This section looks for the pressure at which ZrHf2O6 (Immm) has a lattice parameter c of 10.61 Å. A deviation of 0.01 Å is allowed. The calculations use PET-OMAD-S in UPET. The set of possible settings is 0, 3, 6 and 9 GPa, and no others can be run.

The search begins at 0 GPa. Here the result is 10.69 Å. So far the result is too high. Since pressure usually shortens the lattice parameters, the next setting should be 6 GPa. The run with 6 GPa gives 10.61 Å. This value is close enough to 10.61 Å. No further runs are needed.